Selecting the strain along [111] under uniaxial stress for a given transverse strain in WO3 (ReO3 type)

The question considered here is which strain along [111] under uniaxial stress brings the transverse strain of WO3 (ReO3 type) to -0.9 %, to within 0.1 %. It is answered by calculations in UPET 0.3.1 with PET-MAD-S 1.6. Runs were possible at -3, -1.5, +1.5 and +3 % only, and the discussion below is confined to these settings.

Beginning at +1.5 %, the first run returns -0.5 %.

At +3 %, the calculation gives -1.1 %. This setting was selected because the preceding value was too high and because a crystal that is stretched in one direction usually shrinks across it.

Although the target of -0.9 % falls between the results obtained for +1.5 % and +3 %, which are neighbouring settings, neither result lies within the tolerance. Of the two, +3 % comes closest, giving -1.1 %. A straight line drawn between the two results would meet the target at roughly +2.5 %.